Li2S (antifluorite): the shear strain between [110] and [001] that gives a chosen minimum optical phonon frequency

This section asks which shear strain between [110] and [001] gives Li2S (antifluorite) a minimum optical phonon frequency of 296.19 cm⁻¹, within 1.00 cm⁻¹, and answers it with PBE calculations in VASP 6.6.1. Calculations can be done at 0, +1.5, +3 and +4.5 % and at no other setting.

At 0 %, the first run gives 321.16 cm⁻¹.
A value that is too high at the outermost setting leaves a single direction open. The search therefore continues with +1.5 % and obtains 312.77 cm⁻¹.
A linear estimate from the last two runs puts the target at about +4.5 %. The nearest available setting, +4.5 %, gives 295.79 cm⁻¹.
With this value the target of 296.19 cm⁻¹ is met, and no further run is needed.